At which share of P replaced by N does the mean nearest-neighbour distance of GaP (R-3m) reach 1.7714 Å, within 0.0300 Å? We answer this with a series of r2SCAN calculations in VASP. Runs were possible at 0, 25, 50, 75 and 100 % and at no other settings, which limits the question to these points.

We begin at 75 %, which yields 1.8342 Å. This is too high, and a single run does not show which way to go, so a second run is made at 100 %. It gives 1.7552 Å. That is close enough to the target of 1.7714 Å, and the search is complete after two runs. By interpolation between the runs, the setting for exactly 1.7714 Å is about 94.9 %.